There are 10 crystals of two elements to choose from. The aim is an electronic permittivity of 2.274, within 0.100. Candidates are calculated one after the other with PBEsol in VASP.

We already have the minimum direct gap of each candidate from earlier calculations. The values are as follows.

| candidate | structure | minimum direct gap (eV) |
|---|---|---|
| SiO2 | P3_121 | 6.0 |
| BaS2 | C2/c | 1.5 |
| P3N5 | Imm2 | 3.2 |
| SiO2 | P2_12_12_1 | 5.6 |
| ZnF2 | P6_222 | 4.1 |
| CaBr2 | rutile | 4.4 |
| Ga2O3 | P3_121 | 1.7 |
| MgSe | zinc blende | 2.5 |
| TiO2 | P3_221 | 3.5 |
| GeC | wurtzite | 2.9 |

Earlier results for crystals of two elements help here. In them, minimum direct gap and electronic permittivity mostly move in opposite directions. The choice of candidate follows from this.

1. We start with TiO2. The calculation gives 3.663.
2. The value lies above the target. So the next candidate should have a larger minimum direct gap. We take CaBr2, whose minimum direct gap is 4.4 eV. The result is 3.246.
3. The value is too high. We therefore choose a crystal with a larger minimum direct gap. That crystal is SiO2 (P2_12_12_1), with 5.6 eV. It gives 2.255.

The result lies within the tolerance. So this is the crystal sought.